Which of the 15 crystals of space group R3 has a band gap of 2.9 eV? A result within 0.2 eV is accepted, and the band gap is obtained for each candidate separately from PBEsol calculations in Quantum ESPRESSO 7.5.

The mean atomic mass of each candidate is already known and is listed below.

```
candidate      mean atomic mass (u)
Y3SbO6                           48
KNaNb2O6                         34
GaAuSn2O6                        60
MgZnSiSnO6                       33
CaMgSiCO6                        20
GaAgSn2O6                        51
Pt4Bi5P3                        160
TiCd2SnO6                        49
GaCuSn2O6                        47
In3BiO6                          65
Y3GaO6                           43
K2Li2Ta3NbO12                    46
SrHfC3N6                         35
In2GeSnO6                        52
Sc3SbO6                          35
```

Earlier results for crystals of space group R3 show a tendency for a higher mean atomic mass to go with a smaller band gap, and this tendency guides the search. The first candidate is Pt4Bi5P3, and its band gap is found to be 0.0 eV. The value lies below the target. A candidate with a lower mean atomic mass is therefore needed, and In3BiO6, with 65 u, is calculated, giving 1.8 eV. As the result is too low, Y3GaO6 is taken next, its mean atomic mass of 43 u being lower. The calculation gives 4.2 eV. A straight line through the last two results puts the target at a mean atomic mass of about 55 u. Of the remaining candidates, In2GeSnO6 comes nearest (52 u), and it gives 1.4 eV. A straight-line estimate gives a mean atomic mass of approximately 47 u for the target. Of the candidates left, GaCuSn2O6 lies nearest, at 47 u, and a value of 0.0 eV is found. Against expectation, GaCuSn2O6 has taken the search further from the target. Thus the mean atomic mass alone does not decide the outcome, and further candidates must be tried. A value below the target calls for a crystal with a lower mean atomic mass. The choice falls on K2Li2Ta3NbO12 (46 u), which yields 2.8 eV. This crystal is therefore the one sought, and the search is ended.